We determine the biaxial strain in the (0001) plane for which the minimum direct gap of GaIn3O6 (R3) comes to 2.263 eV, within 0.010 eV, by a sequence of calculations with r2SCAN+D3(BJ) in the unnamed plane-wave code. At settings other than -1.2, 0, +1.2 and +2.4 %, no runs could be done.

The search begins at 0 %, where the result is 2.197 eV. As the value is too low and its dependence on the setting is not yet known, a second calculation is performed at +2.4 %. It yields 1.990 eV.

A straight line through the last two runs reaches the target at about -0.8 %. The nearest available setting is -1.2 %, which gives 2.258 eV. The deviation from the target is now within the tolerance, and the search is concluded.